This entry seeks a crystal with a mean nearest-neighbour distance of 1.843 Å, within 0.040 Å, among 11 crystals of space group Cm. Each candidate is calculated in turn with PET-MAD-S 1.6, using UPET 0.3.1. The known mean atomic masses of the candidates are as follows.

| candidate | mean atomic mass (u) |
|---|---|
| AlGa3As3P | 61.5 |
| Nb2V2CN3 | 42.7 |
| GaSn11 | 114.6 |
| NbVO5 | 32.0 |
| VWSi3Ge | 65.3 |
| SiGe6Sn4C | 79.2 |
| In6As5P | 91.2 |
| Cd5Hg3Te8 | 136.5 |
| Sc5InN6 | 35.3 |
| YAlIn2N4 | 50.2 |
| Y2Al3BN6 | 29.5 |

In earlier results for crystals of space group Cm, those with a higher mean atomic mass have mostly shown a larger mean nearest-neighbour distance. The search makes use of this. The first calculation, for Nb2V2CN3, yields 2.066 Å. With the result above the target, Y2Al3BN6 follows, having a mean atomic mass of 29.5 u, which is lower. Its result is 1.831 Å. That result is within the tolerance, and this crystal is therefore the one sought.